This section describes a search among 9 point defects in crystals that contain bismuth for a change in volume per atom of −4.074 % (tolerance 0.100 %). Candidates were calculated sequentially with PBE+D3(BJ) in VASP.

Each candidate's distance to the site's neighbours is already known from earlier calculations, and the values are tabulated as follows.

\begin{tabular}{lrrr}
\hline
candidate & crystal structure & defect & mean distance to neighbours (Å) \\
\hline
Bi3SbTe6 & Cm & Pb-doped, cell of 30 atoms & 3.1978 \\
Bi3Te2Se & P3m1 & Cl-doped, cell of 36 atoms & 2.9907 \\
TaBiSe4 & P-6m2 & Pb-doped, −1.5\% biaxial strain in the (0001) plane, cell of 24 atoms & 2.9134 \\
BiTe & P-3m1 & P-doped, cell of 36 atoms & 2.7606 \\
BiSb5Te6 & P3m1 & I-doped, cell of 36 atoms & 3.2214 \\
BiSbTe2Se & R3m & Cl-doped, cell of 30 atoms & 2.9769 \\
MnBi2Te4 & R-3m & Cl-doped, cell of 28 atoms & 2.7542 \\
BiSbBr6 & R3 & Si-doped, cell of 32 atoms & 2.5764 \\
BiSb3Te3S3 & R3m & 16.7\% P & 2.6758 \\
\hline
\end{tabular}

The choice of the next candidate draws on earlier results for point defects in crystals that contain bismuth, in which a larger distance to the site's neighbours was mostly accompanied by a larger change in volume per atom.

The first candidate is P-doped BiTe, for which the change in volume per atom comes out at −1.401 %. As the result exceeds the target, we turned to BiSb3Te3S3 with 16.7% P, whose distance to the site's neighbours is smaller (2.6758 Å). The calculated value is −4.039 %. This is the crystal sought, identified after two runs.